# Re (hcp): finding the biaxial strain in the (11-20) plane that gives a chosen mean nearest-neighbour distance

The question is which biaxial strain in the (11-20) plane gives Re (hcp) a mean nearest-neighbour distance of 2.698 Å, to within 0.002 Å. I answered it with EAM calculations in LAMMPS. Runs are only available at 0, +1, +2 and +3 %.

Starting at 0 %: 2.740 Å.

The value from the first run, at the edge of the available settings, is too high. That leaves one direction only, and +2 % gives 2.717 Å.

The last two runs, joined by a straight line, put the target near +3.7 %. The closest available, +3 %, gives 2.698 Å.

That meets the target of 2.698 Å within the tolerance, so no further runs are needed.